## The pressure at which CaCo2SnO6 (R32) reaches a target density

Which pressure gives CaCo2SnO6 (R32) a density of 6.35 g/cm³, within 0.02 g/cm³? We address this with PBEsol calculations in VASP. Calculations are available only at 0, 3, 6 and 9 GPa.

Our first run uses 6 GPa and returns 6.50 g/cm³. The result to date is too high. The next step follows from the fact that pressure raises the density. Setting 0 GPa gives 6.32 g/cm³.

The results at 0 GPa and 6 GPa bracket the target. The next run uses 3 GPa, between the two. This yields 6.41 g/cm³. The closest result, 6.32 g/cm³, comes from 0 GPa. It still lies outside the tolerance. The target of 6.35 g/cm³ lies between the results of the neighbouring settings 0 GPa and 3 GPa. A linear interpolation between them gives about 1.0 GPa. No setting therefore satisfies the target.